Among 13 crystals that contain zirconium, the one with a Young's modulus of 99.2 GPa, within 10.0 GPa, is sought. Candidates are calculated one after another with PET-OMat-S, using UPET 0.3.1.

Earlier calculations give the following values of formation energy for the candidates.

```
candidate   structure  formation energy (eV/atom)
ZrSe        NiAs type                     −1.3028
Zr3HfSi4           Pm                     −0.9085
Zr2PtWSi4          Pm                     −0.5420
CaZrNi6B         P4mm                     −0.3084
ZrHf5N8           I-4                     −1.5482
ZrTiCo4Si4       C2/m                     −0.7064
ZrMoSiC           R3m                     −0.3850
ZrHf2VN4         Cmmm                     −1.5873
Zr2Nb3C2N3        R3m                     −1.1212
ZrSi5Ge2C4       Pmm2                      0.1401
ZrHf2Ti2N5        R3m                     −1.7720
Zr2AlN       P6_3/mmc                     −1.1291
ZrTa2CrW2        C2/m                      0.1585
```

In selecting candidates, use was made of the observation that crystals that contain zirconium with a higher formation energy mostly have a lower Young's modulus, according to earlier results.

1. The first candidate is ZrSe, with a calculated Young's modulus of 208.6 GPa.
2. To lower the result, a candidate with a higher formation energy is selected: Zr2PtWSi4 (−0.5420 eV/atom), giving 156.1 GPa.
3. The value exceeds the target. The next candidate therefore has a higher formation energy: CaZrNi6B, at −0.3084 eV/atom, which gives 114.8 GPa.
4. This result is too high, so a crystal with a higher formation energy is taken next: ZrSi5Ge2C4, with 0.1401 eV/atom. It gives 106.2 GPa.

The search concludes with ZrSi5Ge2C4, whose value of 106.2 GPa meets the target after four runs.